**Target in-plane stress of Fe2NiPt (Pmmm) by varying the biaxial strain in the (010) plane**

Using LAMMPS and EAM, we sought the biaxial strain in the (010) plane at which the in-plane stress of Fe2NiPt (Pmmm) comes to 0.443 GPa, with a tolerance of 0.030 GPa. We can run at -1.6, -0.8, +0.8 and +1.6 % and at no other setting.

A first calculation at -1.6 % yields -1.804 GPa. Because more stretching needs more tensile stress, a result that is too low points to +0.8 %. That run gives 0.441 GPa. The result is within tolerance, which ends the search after two runs.